The aim is to find the share of As replaced by P at which the lattice parameter c of Ga2SbAs (P3m1) equals 6.875 Å to within 0.006 Å. Calculations were performed with PET-OMat-S in UPET 0.3.1. Within this data set, the setting takes the values 0, 33.3, 66.7 and 100 % only.

The first run, at 0 %, gives 6.960 Å. A value that is too high at the very end of the range leaves only the settings on one side to be tried, and the search accordingly moved to 33.3 %, where the result was 6.915 Å. From a straight line through the previous two runs, the target is expected at about 63 %. The next run was therefore made at 66.7 % and gives 6.876 Å. The result agrees with the target of 6.875 Å within the tolerance, so no further runs were made.